Our task is to find, among 10 selenium-doped crystals, a crystal with a gap between filled and empty levels of 0.479 eV, within 0.030 eV. Each candidate gets its own PBE+D3(BJ) calculation in the unnamed code.

The table below collects the change in volume per atom of each candidate, as earlier calculations give it.

```
candidate   crystal structure                                                                defect  change in volume (%)
WS2                       R3m                                            Se-doped, cell of 36 atoms                 0.646
BiSb3Te4S2                R3m                                            Se-doped, cell of 30 atoms                 0.677
HfTiCl8                    P2                                            Se-doped, cell of 30 atoms                 0.143
BiI                      C2/m                                            Se-doped, cell of 24 atoms                -2.387
Ir2Br3Cl3                  Pm                                            Se-doped, cell of 32 atoms                -0.006
VBrCl                      Cm                                            Se-doped, cell of 36 atoms                -0.618
Bi4Te3                   R-3m                                            Se-doped, cell of 28 atoms                -0.886
ZrHfBr8                    P2                                            Se-doped, cell of 40 atoms                -0.115
ZrPCl                    P3m1  Se-doped, +2.4% biaxial strain in the (0001) plane, cell of 27 atoms                -1.351
WMo3S8                   Pmm2                                            Se-doped, cell of 24 atoms                 0.937
```

We lean on a trend from earlier results. In selenium-doped crystals, the ones with a larger change in volume per atom mostly show a larger gap between filled and empty levels, and that tells us where to look.

Our first calculation, for Se-doped ZrHfBr8, gives a gap between filled and empty levels of 0.401 eV.

That is too low, so we pick a crystal with a larger change in volume per atom: Se-doped HfTiCl8, at 0.143 %, which gives 0.748 eV.

The linear estimate from our last two results points to a change in volume per atom of about -0.057 %. We take Se-doped Ir2Br3Cl3, nearest at -0.006 %, and get 0.472 eV.

This crystal meets 0.479 eV, and we need to look no further.